Using the unnamed code with PBEsol, I looked for the share of I replaced by Br at which the formation energy of SnPI (Cm) came to -0.17 eV/atom, allowing a deviation of 0.01 eV/atom. Runs were possible at 0, 25, 50, 75 and 100 % and at no other settings.

At 0 %, the first result was -0.08 eV/atom. The result from the first run, made at an end setting, was too high. Because no setting existed past that end, the search could only continue in one direction, and 50 % gave -0.14 eV/atom.

A straight line through the last two runs reached the target at about 75 %. The nearest available setting was 75 %, which gave -0.17 eV/atom. That was within the tolerance of the target, so the search stopped there.

For reference, these were all the runs, in the order they were done:

```
share replaced (%)  formation energy (eV/atom)
0                                        -0.08
50                                       -0.14
75                                       -0.17
```